## Biaxial strain in the (0001) plane as a control on the maximum zone-centre phonon frequency without LO shift of AlBAsN (R3m)

We sought the biaxial strain in the (0001) plane at which the maximum zone-centre phonon frequency without LO shift of AlBAsN (R3m) reached 843.53 cm⁻¹ to within 0.40 cm⁻¹, using PBE calculations in CP2K 2026.2. Only the settings -2.25, -1.5, -0.75 and 0 % were accessible to the calculations.

Starting at 0 %, we obtained 839.42 cm⁻¹.

With the first run at one end of the range and its value too low, the remaining settings all lay on one side. We ran −0.75 % next and obtained 843.27 cm⁻¹. It was within the tolerance, so the search stopped there.